Matching a chosen elastic constant C12 within a set of crystals of two elements

We calculate the elastic constant C12 of 9 crystals of two elements with MS2 in VASP, one candidate at a time, until one comes within 4.00 GPa of 75.07 GPa. Here is the mean nearest-neighbour distance for each candidate, as found in earlier calculations.

```json
[
  {"candidate": "InSb", "structure": "rock salt", "mean nearest-neighbour distance (Å)": 3.010},
  {"candidate": "SiPb", "structure": "zinc blende", "mean nearest-neighbour distance (Å)": 2.696},
  {"candidate": "MgTe", "structure": "wurtzite", "mean nearest-neighbour distance (Å)": 2.795},
  {"candidate": "PbS", "structure": "rock salt", "mean nearest-neighbour distance (Å)": 2.964},
  {"candidate": "TiN", "structure": "rock salt", "mean nearest-neighbour distance (Å)": 2.117},
  {"candidate": "GaN", "structure": "wurtzite", "mean nearest-neighbour distance (Å)": 1.935},
  {"candidate": "SnSb", "structure": "rock salt", "mean nearest-neighbour distance (Å)": 3.036},
  {"candidate": "HfN", "structure": "rock salt", "mean nearest-neighbour distance (Å)": 2.248},
  {"candidate": "InAs", "structure": "zinc blende", "mean nearest-neighbour distance (Å)": 2.641}
]
```

In earlier results for crystals of two elements, the elastic constant C12 was mostly lower where the mean nearest-neighbour distance was larger. We use that to pick the next candidate.

1. Our first calculation is for GaN, with a result of 142.01 GPa.
2. Too high, so we pick a candidate with a larger mean nearest-neighbour distance. SiPb has 2.696 Å and gives 35.67 GPa.
3. That is too low, so we move to a crystal with a smaller mean nearest-neighbour distance: HfN, at 2.248 Å. It gives 118.04 GPa.
4. We need to come down, so we try InAs, whose mean nearest-neighbour distance of 2.641 Å is larger. The calculation gives 44.78 GPa.

This is where the search stops. Judging by the results and the guiding rule, a matching crystal would have a mean nearest-neighbour distance somewhere between 2.248 Å and 2.641 Å. Among the candidates not yet tried, none lies there. The closest result so far is 44.78 GPa, for InAs.